We wish to identify which of 12 crystals that contain oxygen comes within 0.4 Å³ of a volume per atom of 11.4 Å³. Each candidate is calculated separately in Quantum ESPRESSO with PBE+D3(BJ). The table below gives the mean atomic mass of each candidate, which is known in advance.

| candidate | mean atomic mass (u) |
|---|---|
| NaGaH4O4 (P2/m) | 16 |
| AlClO (Pmmn) | 26 |
| AuO2 (fluorite) | 76 |
| Al3GaAg4Se4O4 (R3m) | 60 |
| RbIO3 (R3m) | 52 |
| CdSi2PbO7 (C2) | 44 |
| CdSi2SnO7 (C2) | 36 |
| H2O (P4_2nm) | 6 |
| Mg4SO3 (Pm-3m) | 22 |
| GaInO2 (P4mm) | 54 |
| CsClO4 (F-43m) | 39 |
| Sb2O3 (P2_1/c) | 58 |

Within crystals that contain oxygen, earlier results show that the volume per atom is mostly larger when the mean atomic mass is higher. This observation guides the choice that follows.

Our starting candidate is CsClO4, whose volume per atom is found to be 20.9 Å³.

The result exceeds the target. Following the rule of thumb, we move to a lower mean atomic mass and calculate H2O, whose mean atomic mass is 6 u. The result is 6.3 Å³.

Assuming a straight line through the two most recent points, the target should correspond to a mean atomic mass of about 18 u. We therefore calculate NaGaH4O4, whose mean atomic mass of 16 u is closest, and obtain 8.9 Å³.

If we draw a straight line through the last two results, we expect the target near a mean atomic mass of 26 u. The closest remaining crystal is AlClO (26 u), which yields 15.0 Å³.

The last two results define a straight line, which reaches the target at a mean atomic mass of approximately 20 u. The remaining candidate nearest to this is Mg4SO3, with 22 u, and it gives 11.6 Å³.

With this result we have found the crystal we were looking for, and no further candidates need to be examined.